# Maximum zone-centre phonon frequency without LO shift across crystals of space group P3m1: search for a target value

The task was to identify, among 12 crystals of space group P3m1, a crystal with a maximum zone-centre phonon frequency without LO shift of 119 cm⁻¹ ± 20 cm⁻¹. I calculated candidates one by one using PET-OMat-S in UPET. The table below gives the volume per atom of each candidate, taken from earlier calculations.

```
candidate    volume per atom (Å³)
Al3Ga3BiAs5                25.173
Hg2PCl                     30.035
Al2B2AsN3                  10.449
Mn2NiSeS2                  15.523
Rb5Ag3                     59.001
CuAuBiSb                   23.124
Co9Cu5                     11.181
Ga2SbP                     25.361
ZnCd2CuO4                  14.428
B3SbP2                     13.895
ZnBeSe2                    20.445
NbGe2Pb2C                  23.556
```

To choose among the candidates, I rely on earlier results for crystals of space group P3m1, which show that those with a larger volume per atom mostly have a lower maximum zone-centre phonon frequency without LO shift.

I began with ZnBeSe2, whose maximum zone-centre phonon frequency without LO shift I calculated as 496 cm⁻¹. Since the value exceeds the target, I took Hg2PCl, whose volume per atom is larger at 30.035 Å³. The result was 283 cm⁻¹. To bring the value down, I picked Rb5Ag3, with a larger volume per atom (59.001 Å³), and got 108 cm⁻¹. That matches the target of 119 cm⁻¹ within the tolerance, so this is the crystal I was after.